### On the share of P replaced by N at which In4AsP3 (P-43m) attains a set volume per atom

At which share of P replaced by N does the volume per atom of In4AsP3 (P-43m) come to 21.912 Å³, within 0.500 Å³? Calculations with PET-MAD-S 1.6, run in UPET, are used to answer this. Calculations are possible at 0, 33.3, 66.7 and 100 % and at no other setting.

First, 0 % is tried, giving 26.384 Å³.

The result from the first run, made at one end of the settings, is too high. The search is thus confined to one side, and 33.3 % follows. The value obtained is 23.377 Å³.

Not far enough yet. Continuing in the same direction, the run at 100 % gives 18.326 Å³.

A straight line through the two latest results meets the target at about 53 %. The setting 66.7 % is taken as nearest and gives 20.736 Å³.

No available setting satisfies the tolerance. 33.3 % and 66.7 % are neighbours whose results enclose 21.912 Å³, but neither is close enough. 66.7 % is the closest, with 20.736 Å³. Linear interpolation between them gives about 52 %.